We want to find the pressure at which SnPbSeS (Amm2) has a lattice parameter b of 4.1700 Å, give or take 0.0070 Å. The runs use r2SCAN in VASP. Only the settings 0, 2, 4 and 6 GPa can be computed, and the search is restricted to these values.

We start at 0 GPa and obtain 4.2281 Å.

The result so far is too high, and pressure usually shortens the lattice parameters. On that basis the search continues with 2 GPa, which returns 4.1716 Å. This is within the tolerance, so the search ends here.